Which of 11 crystals of space group P4/m that contain oxygen has a shear modulus of 114.14 GPa, within 2.00 GPa? Candidates are calculated one after another with PBEsol in the unnamed plane-wave code. The volume per atom of each candidate is known from earlier calculations and is listed below.

| candidate | volume per atom (Å³) |
|---|---|
| Li2TiWO6 | 10.51 |
| Li2NbSbO6 | 11.21 |
| Li2WPbO6 | 11.97 |
| Li2WSnO6 | 11.24 |
| Li2NbVO6 | 10.33 |
| Li2TaNbO6 | 11.26 |
| Li2NbBiO6 | 12.02 |
| Li2WGeO6 | 10.09 |
| Li2ZrWO6 | 11.58 |
| Li2HfWO6 | 11.47 |
| Li2WSiO6 | 9.46 |

Among crystals of space group P4/m that contain oxygen, a larger volume per atom has mostly been found together with a lower shear modulus in earlier calculations, and the search is guided accordingly. Li2WSiO6 is calculated first, giving 137.50 GPa. This is too high, so a crystal with a larger volume per atom is taken next: Li2NbVO6, with 10.33 Å³. It gives 106.84 GPa. A straight line through the last two results puts the target at a volume per atom of about 10.12 Å³. Li2WGeO6 comes nearest among those left (10.09 Å³) and gives 113.12 GPa. This crystal is therefore the one that was sought, and the search ends.